Finding the biaxial strain in the (001) plane that gives CoSi2 (fluorite) a chosen volume per atom

We searched for the biaxial strain in the (001) plane that gave CoSi2 (fluorite) a volume per atom of 13.175 Å³, within 0.030 Å³. The calculations used PBE in VASP. We could run the calculations at -3, -1.5, 0, +1.5 and +3 % and at no other settings.

A first run at +1.5 % came out at 12.972 Å³. Stretching a crystal usually gives it more volume. The value so far was too low, so this fixed the side to search. We ran +3 % and obtained 13.156 Å³. That fell within the tolerance. No further run was needed.